In this exercise we ask at which biaxial strain in the (0001) plane the minimum direct gap of PtSnS4 (P3m1) reaches 1.959 eV, within 0.010 eV. We answer it with r2SCAN+rVV10 calculations in VASP. Keep in mind that results can be obtained for -3, -2, -1 and 0 % only, so those are the settings we can check.

We start at 0 %. The result is 1.752 eV.

We began at one end of the range and got a value below the target. The search can only continue in one direction now. Trying −2 % gives 1.862 eV.

From the last two results, a straight line suggests about −3.8 %. So we try −3 %, the nearest available setting. The result is 1.953 eV.

This is within the tolerance, so the search ends here.

The runs described above are summarised below, from first to last.

\begin{tabular}{lr}
\hline
strain (\%) & minimum direct gap (eV) \\
\hline
0 & 1.752 \\
-2 & 1.862 \\
-3 & 1.953 \\
\hline
\end{tabular}